The strain along [0001] under uniaxial stress is varied until the band gap of GaInCu2O4 (P-3m1) lies within 0.005 eV of 0.360 eV. The band gap is obtained with LDA in PySCF. The crystal structures had been relaxed beforehand with a different method, PBEsol. Only the settings 0, +0.5, +1 and +1.5 % are available for calculation.

The search starts at 0 %, which gives 0.395 eV. At the starting setting, which lies at one end of the range, the value came out too high. All remaining candidates lie on one side of this setting. Of these, +1 % was run next. Its result is 0.330 eV. A linear estimate gives about +0.54 %. The nearest setting that can be used is +0.5 %. It gives 0.362 eV. This result matches the target of 0.360 eV within the tolerance. The search ends here, after three runs.